Protocol: selecting one of the films that contain titanium by its density of states near the Fermi level

The question is which of 12 films that contain titanium has a density of states near the Fermi level of 1.187 states/eV per atom, within 0.040 states/eV per atom. I calculate the density of states near the Fermi level for one candidate at a time with PBEsol in VASP 6.6.1.

Before starting, I collect the known mean nearest-neighbour distance of each candidate from earlier calculations in a table.

```
candidate        crystal structure                     film  mean nearest-neighbour distance (Å)
TiMo2(001)                    Fmmm                    6.6 Å                               2.6492
TiAg2Au(110)                P4/mmm                    9.5 Å                               2.8009
TiWO4(100)                  Pmn2_1                    7.1 Å                               1.8776
TiTa2W2C5(110)              I4/mmm                    4.4 Å                               2.1062
Ti3CN2(010)                   Cmmm                    6.4 Å                               2.0589
TiN(001)                 rock salt                   16.8 Å                               2.0730
TiTa2C3(110)                I4/mmm                    8.8 Å                               2.1068
TiNiSi4(11-20)                R-3m                    5.5 Å                               2.3239
Ti6SnPb(0001)                    –  10 Å, Sn at the surface                               2.7819
ZrTi2N3(100)                  C2/m                   13.0 Å                               2.0878
HfTiN2(110)                 P4/mmm                    4.4 Å                               2.1025
Ti2CoPtSi2(010)             P2_1/m                    7.4 Å                               2.3271
```

Among films that contain titanium, a larger mean nearest-neighbour distance has mostly gone with a higher density of states near the Fermi level in earlier results. I let this guide my choice.

My first calculation is for Ti6SnPb(0001). It gives 1.268 states/eV per atom.

With the result above the target, I go to a smaller mean nearest-neighbour distance and calculate TiMo2(001) (2.6492 Å). It gives 1.165 states/eV per atom.

With this crystal the target is met, and I end the search after two runs.